Adjusting pressure to reach a target minimum direct gap for Li2S (antifluorite)

Question: at which pressure does the minimum direct gap of Li2S (antifluorite) reach 5.99 eV, within 0.06 eV? Answered with HSE06 calculations in Quantum ESPRESSO. Structures were relaxed beforehand with PBEsol. Only the settings 0, 3, 6 and 12 GPa are open for runs.

Starting at 6 GPa, the result is 6.10 eV. This is too high, but one point gives no direction. Trying 0 GPa, which gives 5.44 eV. Bracketed by 0 GPa and 6 GPa. Next run at 3 GPa, between them, gives 5.82 eV. Result of the search: no suitable setting. The neighbouring settings 3 GPa and 6 GPa give results on either side of 5.99 eV, both outside the tolerance. 6 GPa comes closest, with 6.10 eV. On a straight line between the two results, 5.99 eV is reached at about 4.8 GPa.